At what thickness of a film with (001) faces does ScN (rock salt) reach an electron affinity of 3.481 eV, to within 0.030 eV? Calculations with r2SCAN in VASP answer this. The crystal structures were relaxed beforehand with PBEsol. The runs are restricted to 4.5, 9, 13.5 and 18 Å. No other settings can be used.

A first calculation at 4.5 Å yields 2.578 eV. The first run used the setting at one end of the range, and its value came out too low. That leaves only the settings on one side, so 13.5 Å is tried next. It gives 3.412 eV. The last step went the right way but not far enough, so the next run is at 18 Å, further on. It gives 3.479 eV. This meets the target of 3.481 eV within the tolerance, so no further runs are needed.

The table below lists every run described above, in the order they were carried out.

```
thickness (Å)  electron affinity (eV)
4.5                             2.578
13.5                            3.412
18                              3.479
```